Finding a crystal with a chosen effective hole mass among crystals that contain hydrogen

The question is which of 13 crystals that contain hydrogen has an effective hole mass of 1.336 mₑ, to within 0.080 mₑ. To answer it, we calculate the effective hole mass candidate by candidate, using r2SCAN in VASP.

Before we start, it helps to look at the minimum direct gap of each candidate. These values come from earlier calculations:

```
candidate   structure  minimum direct gap (eV)
InHO2          Pmn2_1                    2.544
Zn2SiH2O5        Imm2                    4.008
Y2H2C           I-4m2                    1.528
K3SiH7         P4/mbm                    3.583
AlHO2            Pa-3                    6.496
LiTeH          Pmc2_1                    2.514
CaGaGeH          P3m1                    1.357
LiAuH2S2           Pm                    1.067
Na3SiH7        P4/mbm                    2.954
CsH         rock salt                    2.668
Hg2SiH2O5        Imm2                    1.481
ZnBe2H6          C222                    6.056
Na2InH4IO4     P4/nmm                    3.707
```

Earlier results tell us something useful about crystals that contain hydrogen: when the minimum direct gap is larger, the effective hole mass is mostly larger as well. This guides which candidate we pick.

First we calculate InHO2 and get an effective hole mass of 1.120 mₑ. That is too low, so next we try a crystal with a larger minimum direct gap: CsH, whose minimum direct gap is 2.668 eV. It gives 0.756 mₑ. Here the rule of thumb fails, since CsH gives a value further from the target. The minimum direct gap is not all that matters, so we keep searching. To bring the value up, we go to a crystal with a larger minimum direct gap: Na2InH4IO4, at 3.707 eV. This gives 1.321 mₑ. So this is the crystal we were looking for, and the search stops here after three runs.